## Strain along [1-100] under uniaxial stress required for a target uniaxial stress in AlGa5As6 (P3m1)

The aim was a uniaxial stress of -0.985 GPa for AlGa5As6 (P3m1), with a tolerance of 0.100 GPa, reached by varying the strain along [1-100] under uniaxial stress. All runs were done in tblite at the GFN1-xTB level. Runs were available for -1.6, -0.8, +0.8 and +1.6 %, and only for these.

At +0.8 %, the starting point, the result was 0.575 GPa. -0.8 % was run next and gave -0.480 GPa. It lay on the side indicated by physics, since more stretching needs more tensile stress and the value so far had been too high. A straight line through the last two runs reached the target at about -1.57 %. The nearest available setting was -1.6 %, which gave -1.054 GPa. The result lay within the tolerance of the target, so no further runs were made.